Finding the right maximum zone-centre phonon frequency without LO shift among crystals that contain gallium

Among 10 crystals that contain gallium, one was sought with a maximum zone-centre phonon frequency without LO shift of 298.62 cm⁻¹, within 20.00 cm⁻¹. The PET-OMat-S calculations, run in UPET, took one candidate at a time.

Previous calculations supplied the starting point, namely the volume per atom of each candidate, listed here.

```
candidate     structure  volume per atom (Å³)
TiMn2Ga5         I4/mmm                  14.6
AlGa5As6             Pm                  23.8
AlGa2InSb4         Pmm2                  31.6
Ga2InSb3           P3m1                  32.2
Ga5SbAs3P           R3m                  24.4
Nb4Zn3Ga6Si3       Pmm2                  15.5
YGa4N5             R-3m                  10.8
GaRu3            I4/mmm                  14.0
Al3Ga2Sb3As2        R3m                  27.5
GaBN2               R3m                   8.8
```

For crystals that contain gallium, earlier results suggested that a larger volume per atom usually meant a lower maximum zone-centre phonon frequency without LO shift, so the search followed that lead. First came GaBN2, and its maximum zone-centre phonon frequency without LO shift turned out to be 1050.55 cm⁻¹. Too high, and the search moved to a larger volume per atom, choosing Ga2InSb3 (32.2 Å³), which gave 200.71 cm⁻¹. A linear estimate from the last two results pointed to a volume per atom of roughly 29.5 Å³. The closest candidate left was Al3Ga2Sb3As2 (27.5 Å³), which gave 350.12 cm⁻¹. Fitting a straight line to the two latest results gave a volume per atom of about 29.1 Å³. The nearest remaining candidate, AlGa2InSb4 with 31.6 Å³, yielded 310.68 cm⁻¹. That was close enough to 298.62 cm⁻¹, so this crystal was the one the search had been looking for. It took four runs.